# Adjustment of pressure to reach the required minimum optical phonon frequency of FeAs2 (Pnnm)

At which pressure does the minimum optical phonon frequency of FeAs2 (Pnnm) come to 134 cm⁻¹, within 1 cm⁻¹? PBEsol calculations in VASP were used to find out. Runs were restricted to 0, 5, 10 and 20 GPa.

The search started at 5 GPa, which gave 131 cm⁻¹. The first value was below the target. A probe at 0 GPa was made next and yielded 128 cm⁻¹. A linear estimate from the last two results put the target at about 10.0 GPa. The run was made at 10 GPa, the closest setting, and gave 134 cm⁻¹. This satisfied the target value, 134 cm⁻¹, within the tolerance. The search was stopped after three runs.